Which of 8 crystals with the wurtzite structure has a lattice parameter c of 7.09 Å, within 0.05 Å? We calculate the lattice parameter c for one candidate at a time with PBE+D4 in CP2K. Below, each candidate appears with its known mean atomic mass.

| candidate | mean atomic mass (u) |
|---|---|
| SiC | 20.05 |
| GaBi | 139.35 |
| CdSe | 95.69 |
| CuCl | 49.50 |
| AuSe | 137.97 |
| CdS | 72.23 |
| CuI | 95.22 |
| CdTe | 120.00 |

For crystals with the wurtzite structure, earlier results indicate that the mean atomic mass and the lattice parameter c mostly rise together. The search therefore picks candidates by their mean atomic mass.

We start with GaBi, which gives 7.40 Å. The result lies above the target. We move to a lower mean atomic mass and take CdTe (120.00 u), which yields 7.57 Å. The result for CdTe increases the distance to the target, against expectation from its mean atomic mass. The search proceeds with other candidates. To bring the result down toward the target, we choose a lower mean atomic mass: CdSe with 95.69 u, giving 7.10 Å. With this result, the crystal matches the target, and the search finishes.